# A worked search: the substitution energy of point defects in crystals that contain silicon

In this example we had 11 point defects in crystals that contain silicon and wanted to find one with a substitution energy of −0.85 eV, within 0.20 eV. We calculated the substitution energy with PBE in VASP, one candidate at a time. The following table shows the change in volume per atom for each candidate, taken from earlier calculations.

| candidate | crystal structure | defect | change in volume (%) |
|---|---|---|---|
| CoNi2RuSi8 | Cmmm | Ag-doped, cell of 24 atoms | 4.0 |
| SiGe2SnO8 | Cmm2 | Ga-doped, cell of 24 atoms | 1.4 |
| HfSi2SnO8 | Cmm2 | Cl-doped, cell of 24 atoms | 7.6 |
| Si5PbC6 | P3m1 | P-doped, cell of 36 atoms | 3.2 |
| Si3GeC2 | Cmc2_1 | N-doped, cell of 24 atoms | 0.2 |
| TiSiC2 | P3m1 | Ta-doped, cell of 36 atoms | 0.6 |
| Si2SnO6 | C2 | Al-doped, cell of 36 atoms | −0.1 |
| Si3GeSn2N8 | Pm | Sb-doped, cell of 28 atoms | 5.8 |
| TiNbSi2 | Immm | Hf-doped, cell of 32 atoms | 0.8 |
| Sc2Si2O7 | C2/m | Al-doped, cell of 33 atoms | 1.5 |
| Mg2SiGeO6 | R3 | Bi-doped, cell of 40 atoms | 3.6 |

Our choice was guided by earlier results for point defects in crystals that contain silicon. In those, a larger change in volume per atom had mostly come with a higher substitution energy.

We started with Al-doped Si2SnO6. Its substitution energy was −2.15 eV. The last value was too low, so we looked for a larger change in volume per atom. With 1.4 %, Ga-doped SiGe2SnO8 fit, and it gave 0.84 eV. A straight line through the last two results put the target at a change in volume per atom of about 0.6 %. Of the candidates left, Ta-doped TiSiC2 came nearest (0.6 %), and it gave 0.78 eV. The result was above the target. We therefore picked N-doped Si3GeC2, with a smaller change in volume per atom of 0.2 %, and got 0.23 eV. After four runs, the search ended without finding the crystal. The results, together with the rule we followed, put its change in volume per atom between −0.1 % and 0.2 %. None of the remaining candidates lay in that window. The nearest value we obtained was 0.23 eV, for N-doped Si3GeC2.